## Finding the biaxial strain in the (001) plane that gives ZnTe (zinc blende) a chosen in-plane stress

At what biaxial strain in the (001) plane does the in-plane stress of ZnTe (zinc blende) reach -0.583 GPa, to within 0.060 GPa? We answer this with calculations using PBEsol in SIESTA. The set of available settings is limited to -1, -0.5, +0.5 and +1 %.

A first run at -0.5 % yields -0.312 GPa.

Our value is too high. It is known that more stretching needs more tensile stress, so the search continues with -1 %. This gives -0.603 GPa.

This is within the tolerance, so the search stops here.

An interpolation between the runs suggests that the value would be exactly -0.583 GPa at roughly -0.966 %.